Films that contain oxygen with a desired ionisation energy

This search identifies, among 13 films that contain oxygen, a crystal whose ionisation energy equals 5.03 eV within 0.10 eV, calculating one candidate at a time (r2SCAN+D3(BJ), the unnamed code). Earlier calculations give the band gap of each candidate:

```
candidate         crystal structure    film  band gap (eV)
LaSO(110)                      Cmce   5.4 Å           2.49
ScTaO4(010)                    P2/c  17.0 Å           4.56
ScGaCu2O4(11-20)              P-3m1   4.6 Å           1.07
ZrSO(100)                    P4/nmm   3.6 Å           2.39
LiNbO3(10-11)                   R-3  13.0 Å           4.13
ZrO2(101)                  P4_2/nmc  11.8 Å           4.18
ZrTiO4(100)                   I-4m2   3.9 Å           4.07
ScInCu2O4(11-20)              P-3m1   4.9 Å           0.68
SnO2(110)                    rutile  10.2 Å           1.34
Al2O3(10-11)                   R-3c   6.0 Å           6.05
ZrHfO4(100)                    Pmmn   8.9 Å           3.57
Rh2O3(0001)                    R-3c   9.3 Å           0.70
Mg2V2O7(110)                   C2/m  15.1 Å           3.05
```

Earlier results show that films that contain oxygen with a larger band gap mostly have a higher ionisation energy. The selection follows this trend.

First, LiNbO3(10-11) is calculated: 7.69 eV. Too high. A smaller band gap is needed, so SnO2(110) (band gap 1.34 eV) is calculated, giving 7.56 eV. Since the value lies above the target, we turn to ScInCu2O4(11-20), whose band gap is smaller at 0.68 eV. It gives 4.28 eV. A linear estimate places the target near a band gap of 0.83 eV. The closest remaining candidate, Rh2O3(0001) at 0.70 eV, yields 5.10 eV. With this result, the crystal matching 5.03 eV is found.